## Required pressure for a given density of TlSnF3 (cubic perovskite)

I need the pressure at which TlSnF3 (cubic perovskite) has a density of 6.42 g/cm³, with a tolerance of 0.03 g/cm³. To find it I ran PBE calculations in VASP 6.6.1 at several settings. I can run the calculation at 0, 1.5, 3 and 4.5 GPa and at no other setting.

The first run, at 0 GPa, gives 6.03 g/cm³.

Status: the value is too low. From physics, pressure raises the density. I therefore ran 3 GPa next, which returned 6.41 g/cm³.

The result is within tolerance of the target, so no further runs are needed. Total: two runs.